**The biaxial strain in the (001) plane that gives Th3Al2 (P4/mbm) a chosen volume per atom**

At which biaxial strain in the (001) plane does Th3Al2 (P4/mbm) have a volume per atom of 26.069 Å³, to within 0.060 Å³? We address this with PBEsol calculations in the unnamed code. The set of possible settings was limited to -1.5, 0, +1.5 and +3 %.

The starting point is 0 %. It gives 26.375 Å³.

The value obtained so far is too high. Since stretching a crystal usually gives it more volume, the search moves to −1.5 %. This run gives 26.077 Å³.

The result is within the tolerance. No further runs are needed.